### Pressure needed for GaAlP2 (P3m1) to reach a target density

Calculations with GFN1-xTB in tblite were run to find the pressure that brought the density of GaAlP2 (P3m1) to 3.091 g/cm³ within 0.004 g/cm³. Runs were possible only at 0, 0.5, 1, 1.5 and 2 GPa.

The search started at 0.5 GPa, which gave 3.026 g/cm³. It was known that pressure raises the density. As the current value was too low, the search moved to 1 GPa, which gave 3.049 g/cm³.

The last two runs, joined by a straight line, indicated about 1.91 GPa. At 2 GPa, the closest available, the result was 3.090 g/cm³. The run at 2 GPa gave 3.090 g/cm³, which met the target of 3.091 g/cm³. In total, three runs were needed.